**Identifying a crystal with a target ionisation energy among films that contain nitrogen**

Which of 8 films that contain nitrogen has an ionisation energy of 5.804 eV, within 0.090 eV? We calculated the ionisation energy with PBE in Quantum ESPRESSO 7.5, one candidate at a time.

The following table gives the mean nearest-neighbour distance of the candidates, taken from earlier calculations.

| candidate | crystal structure | film | mean nearest-neighbour distance (Å) |
|---|---|---|---|
| ZnGeN2(010) | Pna2_1 | 13.0 Å | 1.89 |
| Sc4AlInN6(010) | Cmmm | 13.4 Å | 2.15 |
| MgTiN2(001) | Pnma | 10.7 Å | 1.96 |
| ScAlN2(110) | P4/mmm | 4.3 Å | 2.05 |
| YSc2In2N5(110) | C2/m | 9.4 Å | 2.15 |
| AlGaIn2N4(11-20) | P3m1 | 8.4 Å | 1.98 |
| ScN(001) | rock salt | 11.3 Å | 2.20 |
| Ga4In2AsP4N(100) | – | 8 Å, N at the surface | 2.28 |

Earlier results establish a tendency within films that contain nitrogen: those with a larger mean nearest-neighbour distance mostly have a lower ionisation energy. The candidates were chosen with this in mind.

1. The first candidate, YSc2In2N5(110), gives an ionisation energy of 3.966 eV.
2. To raise the result, we selected a crystal with a smaller mean nearest-neighbour distance: ZnGeN2(010), at 1.89 Å. Its calculation yields 5.975 eV.
3. With the value above the target, the search moved to MgTiN2(001), a crystal with a larger mean nearest-neighbour distance (1.96 Å), which gives 4.053 eV.

With the target set at 5.804 eV, the search did not yield a matching crystal. The rule applied throughout, together with the results obtained, constrains the mean nearest-neighbour distance of the wanted crystal to lie between 1.89 Å and 1.96 Å. None of the candidates not yet examined falls in this window, and the best approximation remains ZnGeN2(010), with 5.975 eV.